The task is to find the biaxial strain in its plane at which WMoTe2S2 (single layer) has an electron affinity of 4.35 eV, within 0.02 eV, using r2SCAN in GPAW 26.7.0. Calculations are available only at the following settings: 0, +1, +2 and +3 %.

Starting at 0 %, the value comes out as 3.90 eV.

A value that is too low at an extreme setting leaves one direction open. The search moves to +1 %, which gives 4.05 eV.

A straight line through the last two runs reaches the target at about +3.0 %. The nearest available setting, +3 %, gives 4.34 eV.

With this value inside the tolerance, the search is complete after three runs.